Finding a prescribed Debye temperature within crystals that contain zinc

Using optB88-vdW in SIESTA, we calculate the Debye temperature of one candidate after another from 13 crystals that contain zinc until one comes within 20.00 K of 325.65 K. Previous calculations provide the volume per atom of each candidate, and the table below gathers them together.

| candidate | volume per atom (Å³) |
|---|---|
| ZnO (rock salt) | 9.947 |
| Mg3ZnO4 (R-3m) | 9.744 |
| TiZn3 (Cu3Au type) | 14.833 |
| ZnCdO2 (P4/mmm) | 11.840 |
| Mg3ZnO4 (Pm-3m) | 9.757 |
| Zn4Se3S (Pm-3m) | 18.989 |
| ZnCd3O4 (Pm-3m) | 12.578 |
| ZnSe (R3m) | 23.298 |
| ZnAgPt2 (Pmmm) | 15.752 |
| Zn3CdO4 (Pm-3m) | 10.979 |
| Mg3ZnO4 (P4/mmm) | 9.749 |
| TiZnNi2 (Pmmm) | 12.598 |
| Mg3ZnO4 (Cmmm) | 9.747 |

Earlier results for crystals that contain zinc show that those with a larger volume per atom mostly have a lower Debye temperature. This guides the choice of the next candidate. Starting with Mg3ZnO4 (P4/mmm), we obtain a Debye temperature of 780.24 K. As the result lies above the target, the next choice is Zn4Se3S, with a larger volume per atom of 18.989 Å³. It gives 331.70 K. The result fits the target, so this is the crystal in question. In all, two runs were made.